Find, with PBEsol in SIESTA 5.4.2, the biaxial strain in the (001) plane that gives NaAgO (half-Heusler) a volume per atom of 15.08 Å³ within 0.04 Å³. The available settings are -2, -1, 0, +1 and +2 %, and no others.

The first run, at 0 %, gives 14.63 Å³. Stretching a crystal usually gives it more volume. With the value too low, the search moves to +2 %, which gives 15.08 Å³. The target of 15.08 Å³ is met within the tolerance, and the search stops here.